I wanted to know at which pressure the mean nearest-neighbour distance of Sn2TeS (P4/mmm) would come to 3.0417 Å, within 0.0020 Å. This was worked out with PBEsol calculations in CP2K. We were able to run the calculations at 0, 0.5, 1 and 2 GPa and at no other settings.

I started at 2 GPa, which gave 3.0230 Å. At this point the value was too low. From physics, pressure usually brings the atoms closer together. Following this, 0.5 GPa was run next and gave 3.0503 Å.

A linear estimate from the last two runs put the target at about 0.97 GPa. The closest setting available was 1 GPa, and the run there gave 3.0409 Å. The result was within the tolerance, and the search ended here after three runs.

The following table summarises the runs described above in the order in which they were performed.

<table>
<tr><th>pressure (GPa)</th><th>mean nearest-neighbour distance (Å)</th></tr>
<tr><td>2</td><td>3.0230</td></tr>
<tr><td>0.5</td><td>3.0503</td></tr>
<tr><td>1</td><td>3.0409</td></tr>
</table>